# Finding the share of Hf replaced by Nb for a target Debye temperature in HfC (rock salt)

At which share of Hf replaced by Nb does the Debye temperature of HfC (rock salt) come to 537.4 K, within 6.0 K? This is answered with calculations in UPET 0.3.1, using PET-OMAD-S. The available settings are limited to 0, 25, 50, 75 and 100 %.

The search starts at 50 %. The result is 567.0 K. The result is above the target. A single run gives no direction. So a second run follows at 0 %, and it gives 502.7 K. A linear estimate from the last two runs puts the target near 27 %. The closest setting that can be used is 25 %. The run there gives 539.6 K. The search is complete. At 25 % the result is 539.6 K, close enough to 537.4 K.